Which of these 13 crystals of two elements has a density of 18.7 g/cm³, within 0.6 g/cm³? We calculate the density with PBEsol+rVV10 in Quantum ESPRESSO, one candidate at a time. For every candidate we already know the mean atomic mass, as the following table shows.

```
candidate    structure  mean atomic mass (u)
MnNi3       Cu3Au type                    58
PbO             P4/nmm                   112
MoGe2           I4/mmm                    80
TlBr         CsCl type                   142
NiPt            P4/mmm                   127
AgAu           WC type                   152
MgSe       zinc blende                    52
MgS          rock salt                    28
MnPt3       Cu3Au type                   160
PdPt              R-3m                   151
SnTe         rock salt                   123
MgS        zinc blende                    28
LiF          rock salt                    13
```

We can use what is known about crystals of two elements. In earlier results, those with a higher mean atomic mass mostly had a higher density, and we choose the next candidate accordingly. For MgS (zinc blende), our first candidate, the calculation gives 2.1 g/cm³. To bring the result up, we pick a crystal with a higher mean atomic mass, namely MnPt3 at 160 u. The calculation gives 18.8 g/cm³. This crystal is the one we were looking for, since its result lies within the tolerance of the target.